**Search over biaxial strain in the (0001) plane for a target volume per atom of CdIr4 (R-3m)**

Runs with PBEsol in VASP 6.6.1 were carried out on CdIr4 (R-3m) to find the biaxial strain in the (0001) plane that gives a volume per atom of 15.01 Å³, within 0.03 Å³. Calculations can be carried out only at the following settings: -1.5, -0.75, 0, +0.75 and +1.5 %.

A first run was made at +1.5 %, giving 15.15 Å³.

It is known that stretching a crystal usually gives it more volume. As the current value is too high, +0.75 % is chosen for the next run, and a value of 15.00 Å³ is obtained. As the target is reached within the tolerance, the search is stopped. Two runs were made in all.